Question for this entry: which of the 12 crystals that contain palladium reaches an elastic constant C33 of 241.3 GPa (within 8.0 GPa)? Each candidate gets its own PET-OMat-S calculation in UPET. Here is the mean nearest-neighbour distance of each candidate, as known from earlier work:

```
candidate      structure  mean nearest-neighbour distance (Å)
PdWSi              P-62m                               2.4521
MnFe2PdPt2        P4/mmm                               2.6910
Ba2Ca2HgPd3O8     P4/mmm                               2.1899
ScTaPd2Si2           R3m                               2.5629
Cu3Pd2              R-3m                               2.5762
Zr2NiPd           P4/mmm                               2.8134
ZnAl4Pd             I422                               2.6262
MnFePd2            I-4m2                               2.6798
Co3Pd              P-3m1                               2.5119
SrZrPd2P2            R3m                               2.6123
Na4PdPtC4          P-3m1                               1.9730
La2ZnPd           P4/mmm                               3.2131
```

From what I have seen before for crystals that contain palladium, the elastic constant C33 tends to fall as the mean nearest-neighbour distance rises. I pick candidates on that basis.

Starting with Zr2NiPd, I get an elastic constant C33 of 167.8 GPa. The result is below the target, so I picked Cu3Pd2, with a smaller mean nearest-neighbour distance of 2.5762 Å. Result: 243.4 GPa. The result for Cu3Pd2, 243.4 GPa, is close enough to 241.3 GPa. That took two runs.